The question is: what strain along [001] under uniaxial stress brings the volume per atom of ZrPdSi2 (Pmn2_1) to 15.40 Å³, to within 0.01 Å³? The calculations use PBEsol in VASP. For this question, the set of allowed settings is fixed: -1, 0, +1 and +2 %.

At -1 %, the first run gives 15.33 Å³. At this point the result is too low. It is known that stretching a crystal usually gives it more volume. Applying this, the next setting is 0 %, and the run gives 15.40 Å³. This is within the tolerance, so the search ends.